A search over thickness of a film with (11-20) faces for a target density of states near the Fermi level of CoPdO2 (R-3m)

At which thickness of a film with (11-20) faces does CoPdO2 (R-3m) have a density of states near the Fermi level of 0.72 states/eV per atom, within 0.02 states/eV per atom? We answer this question with PBEsol calculations in GPAW. The calculations are possible at 4.2, 5.6, 7 and 8.4 Å and at no other setting.

We begin with a run at 7 Å, which gives 0.58 states/eV per atom. We are below the target but cannot yet tell which way to go, so we run at 4.2 Å as well. This gives 0.89 states/eV per atom. Because one result at 4.2 Å and one at 7 Å enclose the target, we place the next run at 5.6 Å, between them, which gives 0.72 states/eV per atom. Since the value is within the tolerance, the search ends.